Tuning the mean nearest-neighbour distance of MgCuSb (half-Heusler) through the biaxial strain in the (001) plane

The mean nearest-neighbour distance of MgCuSb (half-Heusler) depends on the biaxial strain in the (001) plane. We look for the biaxial strain in the (001) plane that gives 2.7283 Å, within 0.0020 Å. For this we run PET-OMat-S calculations in UPET 0.3.1. Only a fixed set of settings is available. These are -1.5, 0, +1.5 and +3 %.

The first setting tried is 0 %. It yields 2.6990 Å.

Our value is too low. It is known that stretching a crystal usually moves its atoms apart. This points to +3 % as the next setting. With +3 %, the value is 2.7291 Å.

This result matches 2.7283 Å within the tolerance. So the search is complete.